For ScAlO3 (R3c), the aim is a density of 4.094 g/cm³ within 0.007 g/cm³. The pressure is varied, and each setting is calculated with AM05 in Quantum ESPRESSO. The available settings for this search are 0, 2, 4 and 6 GPa, so the answer has to be taken from these alone.

The initial setting is 0 GPa, and it gives 4.052 g/cm³. Because pressure raises the density, a result that is too low tells us which side of the range to try next. We therefore choose 4 GPa and obtain 4.140 g/cm³. Drawing a straight line through the two most recent points gives roughly 1.9 GPa for the target. The closest setting we can use is 2 GPa, and it yields 4.096 g/cm³. Since this matches the target of 4.094 g/cm³ within the tolerance, no further runs are needed.